The aim is the pressure that brings the lattice parameter a of Ti2InC (P6_3/mmc) to 3.078 Å within 0.004 Å. The calculations use PBEsol in the unnamed plane-wave code. Calculations are available only at 0, 3, 6, 9 and 12 GPa.

A first run at 3 GPa returns 3.088 Å. The value so far is too high. Since pressure usually shortens the lattice parameters, the next run used 6 GPa, which gave 3.070 Å. The target of 3.078 Å lies between the results for 3 GPa and 6 GPa, which are neighbouring settings, but neither is within the tolerance. The closer one is 6 GPa, with 3.070 Å. Linear interpolation between the two reaches the target at about 4.7 GPa.